## The volume per atom of SnS2 (CdI2 type) as a function of strain along [1-100] under uniaxial stress

The question for SnS2 (CdI2 type) is at which strain along [1-100] under uniaxial stress its volume per atom reaches 21.617 Å³, within 0.009 Å³. We answer it with PBEsol+D3 calculations in SIESTA 5.4.2. We cannot choose the setting freely, because runs are possible only at -2.25, -1.5, -0.75 and 0 %.

At 0 %, the starting point, the result is 21.724 Å³. As stretching a crystal usually gives it more volume, and the present value is too high, the search moves towards -1.5 %. With this setting we obtain 21.616 Å³.

The result therefore meets the target of 21.617 Å³ within the tolerance, and we end the search. Interpolating between the calculated points gives about -1.486 % as the setting for exactly 21.617 Å³.